At which pressure does the density of NaLiNb2O6 (R3) come to 4.679 g/cm³, within 0.010 g/cm³? PBEsol calculations in VASP were used to find out. Runs were restricted to 0, 1.5, 3, 4.5 and 6 GPa.

Run one was done at 0 GPa and gave 4.565 g/cm³.

The last result was too low. The next setting, 3 GPa, was chosen on the side indicated by the fact that pressure raises the density. It gave 4.686 g/cm³. The tolerance was met, and the search ended here.